This search looks through 14 crystals of three elements for a minimum direct gap of 1.2 eV, within 0.1 eV. I ran r2SCAN+D3(BJ)-ATM calculations in the unnamed plane-wave code for one candidate after another.

I start from the mean nearest-neighbour distance of the candidates, which earlier calculations have already determined. The values are listed below.

| candidate | structure | mean nearest-neighbour distance (Å) |
|---|---|---|
| CsCd4P3 | R-3m | 2.7218 |
| Sn2CO6 | C222 | 1.6210 |
| BSbO4 | I4_1/amd | 1.5716 |
| LiNbO2 | P6_3/mmc | 2.1088 |
| HfSiO4 | Cmmm | 1.8411 |
| AlGa2As3 | Imm2 | 2.4444 |
| WTeS | R3m | 2.5230 |
| Cs2SeBr6 | Fm-3m | 2.8628 |
| SiGeO4 | P2_1/c | 1.7795 |
| HfSnO4 | Pmma | 1.9709 |
| Mg2SeS | P-4m2 | 2.4817 |
| MoTeSe | Pnma | 2.5907 |
| Sc3InN4 | Pmm2 | 2.1340 |
| In5As4P | I-4 | 2.5945 |

Earlier results for crystals of three elements show that those with a larger mean nearest-neighbour distance mostly have a smaller minimum direct gap. I use this to guide the choice.

My first calculation was for CsCd4P3. It gave 0.3 eV. The result is below the target. Next came AlGa2As3, with a smaller mean nearest-neighbour distance of 2.4444 Å, which gave 1.6 eV. A straight line through the last two results puts the target at a mean nearest-neighbour distance of about 2.5298 Å. Of the remaining candidates, WTeS comes nearest (2.5230 Å), and it gave 1.6 eV. The result is above the target. Next came In5As4P, with a larger mean nearest-neighbour distance of 2.5945 Å, which gave 0.3 eV. To bring the value up, I picked MoTeSe, with a smaller mean nearest-neighbour distance (2.5907 Å), and got 1.2 eV. This crystal is the one I was looking for.